**Locating a target volume per atom among crystals that contain germanium**

Which of 10 crystals that contain germanium has a volume per atom of 12.29 Å³, within 0.80 Å³? We answer this by calculating candidates one by one with rVV10 in VASP.

We already know the mean atomic mass of every candidate, as the table below shows.

```
candidate           mean atomic mass (u)
GeSnSe2 (R-3m)                     87.32
GeSnC2 (P-6m2)                     53.84
GeSnO4 (P-3m1)                     42.56
CaMoGeO6 (P312)                    33.85
GeBi2Te4 (R-3m)                   143.00
GeSb2Te4 (R-3m)                   118.08
GeSb2Se4 (R3m)                     90.29
Ti2MoSi4Ge2 (C222)                 49.92
GePbO2 (P4/nmm)                    77.96
GeSnTeSe (R3m)                     99.48
```

Since earlier results for crystals that contain germanium show that a higher mean atomic mass mostly goes with a larger volume per atom, this trend serves as a guide in the search.

The search opens with GeSnSe2, whose volume per atom is 26.19 Å³. Since the result is too high, we move to CaMoGeO6, whose mean atomic mass of 33.85 u is lower. Its result is 12.69 Å³. That settles the search: this crystal is the one that was looked for.